**Which of the crystals that contain gallium has the wanted elastic constant C44**

We searched 13 crystals that contain gallium for one with an elastic constant C44 of 12 GPa, within 3 GPa, computing the elastic constant C44 of each candidate in turn with PET-OMAD-S in UPET.

Earlier calculations provide the mean nearest-neighbour distance for the candidates, as summarised in the table.

| candidate | structure | mean nearest-neighbour distance (Å) |
|---|---|---|
| Ga5Sb4As | R3m | 2.5842 |
| SrGa4 | Fmmm | 2.7116 |
| YGa5N6 | P-3m1 | 2.1564 |
| GaIn2Sb2P | I-4m2 | 2.6169 |
| GaBSbP | P3m1 | 2.1400 |
| Ga2CuIr | P4/mmm | 2.5962 |
| Sc3GaGe | Pm-3m | 2.6834 |
| AlGaIn2P4 | P3m1 | 2.4102 |
| Al3GaIn4N8 | P3m1 | 1.9747 |
| AlGa2SbP2 | P3m1 | 2.3968 |
| Ga2BP3 | I-4m2 | 2.1861 |
| GaIn4SbAs4 | R3m | 2.6023 |
| Hf3Ga2Cu4 | P-62m | 2.5143 |

Among crystals that contain gallium, a larger mean nearest-neighbour distance has mostly gone with a lower elastic constant C44 in earlier results, and this guides which candidate to try.

The first candidate is Hf3Ga2Cu4, whose elastic constant C44 comes out as 89 GPa. The result exceeds the target, so the next choice was SrGa4, with its larger mean nearest-neighbour distance of 2.7116 Å. It gives 13 GPa. The target, 12 GPa, is thus matched within the tolerance, and the search ends with this crystal after two runs.